We seek the biaxial strain in the (111) plane that brings the Poisson's ratio of CdS (zinc blende) to 0.3822. The tolerance is 0.0009. Calculations use PBEsol in Quantum ESPRESSO 7.5. Calculations are available only at -2.25, -1.5, -0.75 and 0 %.

A first run at 0 % yields 0.3700. The search began at an end of the available settings. That result falls short of the target. The next candidate is -1.5 %, on the only side left. It yields 0.3824.

This value is close enough to 0.3822. The search is complete after two runs. Interpolated, the setting for exactly 0.3822 is about -1.476 %.